Finding a crystal with the wanted minimum direct gap among crystals of space group R32

The goal is a minimum direct gap of 4.546 eV, within 0.100 eV, among 12 crystals of space group R32. We calculate candidates one by one with RPBE in Quantum ESPRESSO 7.5. The crystal structures used here are relaxed beforehand with PBE. The known mean atomic mass of every candidate appears in the following table.

| candidate | mean atomic mass (u) |
|---|---|
| AlBiO3 | 56.79 |
| Al5GaN6 | 24.06 |
| LuYAl2O6 | 41.38 |
| YAlO3 | 32.78 |
| ScInO3 | 41.55 |
| AlGaO3 | 28.94 |
| GaInO3 | 46.51 |
| ScAl5N6 | 21.99 |
| LuAl2BiO6 | 53.39 |
| AlInO3 | 37.96 |
| ScAlO3 | 23.99 |
| YGa3B4O12 | 26.67 |

Earlier results for crystals of space group R32 show that those with a higher mean atomic mass mostly have a smaller minimum direct gap. We use this to guide the choice. For LuAl2BiO6, the first candidate, we get 2.702 eV. The result is too low. Next comes AlInO3, whose mean atomic mass is lower at 37.96 u, and it yields 2.719 eV. We need a higher result, so we take ScAlO3, with a lower mean atomic mass of 23.99 u. The calculation gives 4.515 eV. This crystal meets the target of 4.546 eV, so the search ends after three runs.